## Selecting, from crystals of four elements, a crystal of given minimum direct gap

Among 14 crystals of four elements, one with a minimum direct gap of 1.606 eV within 0.060 eV is sought. Candidates are calculated one after the other with G0W0@PBE using VASP 6.6.1. Structural relaxation had been carried out beforehand with rev-vdW-DF2, and the resulting structures were used without further change. For all candidates, the mean atomic mass is known in advance and is given below.

```
candidate          mean atomic mass (u)
GaGe2BiS5 (P3m1)                  64.92
AuBiNF (P3m1)                    109.74
ScGe2SbSe5 (P3m1)                 78.54
CdGeSn2O4 (Cm)                    60.81
Mo2TeSeS2 (P3m1)                  77.10
Ge2BiSbS5 (P3m1)                  70.70
MgGeSn2O4 (Cm)                    49.79
ScGe2SbTe5 (P3m1)                105.55
InGe2BiS5 (P3m1)                  69.93
HfSn2SeS5 (P3m1)                  72.80
Al2B2AsN3 (Pmm2)                  24.07
GaB3As2N2 (Pmm2)                  35.00
ScGe2SbS5 (P3m1)                  52.48
Ga2B2AsN3 (Pmm2)                  34.75
```

Among crystals of four elements, a higher mean atomic mass has generally been found to accompany a smaller minimum direct gap in earlier results. The selection of candidates is guided accordingly.

The search begins with HfSn2SeS5, for which the calculation gives 1.938 eV. To lower the result, a candidate with a higher mean atomic mass is selected, namely ScGe2SbSe5 (78.54 u). It yields 0.926 eV. The straight line defined by the last two results reaches the target at a mean atomic mass of approximately 74.68 u. The next calculation is therefore made for Mo2TeSeS2, whose mean atomic mass of 77.10 u is closest, and gives 1.578 eV. This crystal is therefore the one that was sought, and the search ends after three runs.